**Finding a crystal with a wanted maximum zone-centre phonon frequency without LO shift among crystals that contain sodium**

We want to find, among 16 crystals that contain sodium, one with a maximum zone-centre phonon frequency without LO shift of 548.5 cm⁻¹ give or take 20.0 cm⁻¹. Each candidate is calculated in turn using UPET with PET-MAD-S 1.6.

Earlier calculations give the mean nearest-neighbour distance of all candidates, collected in the following table.

<table>
<tr><th>candidate</th><th>mean nearest-neighbour distance (Å)</th></tr>
<tr><td>Na3AsS3 (R3c)</td><td>2.5059</td></tr>
<tr><td>NaAlMo2O8 (P2)</td><td>1.8446</td></tr>
<tr><td>NaMoN3 (cubic perovskite)</td><td>2.1347</td></tr>
<tr><td>NaY2CuS4 (Cmcm)</td><td>2.5563</td></tr>
<tr><td>NaAgSe (P4/nmm)</td><td>2.8569</td></tr>
<tr><td>Na2LiSb3S6 (P2/m)</td><td>2.6516</td></tr>
<tr><td>CsNaCl2 (Cmcm)</td><td>2.9128</td></tr>
<tr><td>Na3LiI4 (R-3m)</td><td>3.1393</td></tr>
<tr><td>Na2PtSi2 (P-3m1)</td><td>2.5297</td></tr>
<tr><td>KNa2SbBr6 (P4/m)</td><td>2.9204</td></tr>
<tr><td>K3Na2Br5 (I4/mmm)</td><td>3.1175</td></tr>
<tr><td>NaAsF4 (R-3m)</td><td>2.1583</td></tr>
<tr><td>Na2AuBr2Cl (P3m1)</td><td>2.8649</td></tr>
<tr><td>NaLiBr2 (P4/mmm)</td><td>2.8686</td></tr>
<tr><td>Na3ScCl4F2 (I4/mmm)</td><td>2.3417</td></tr>
<tr><td>NaAgAs (P6_3/mmc)</td><td>2.8032</td></tr>
</table>

Among crystals that contain sodium, a larger mean nearest-neighbour distance has mostly gone with a lower maximum zone-centre phonon frequency without LO shift in earlier results, and the search uses this to choose candidates.

Our first calculation is for Na2AuBr2Cl, with a result of 209.2 cm⁻¹. Below target. Going to a smaller mean nearest-neighbour distance, we calculate Na3ScCl4F2 (2.3417 Å) and get 552.8 cm⁻¹. This is the crystal we were looking for, and the search ends here.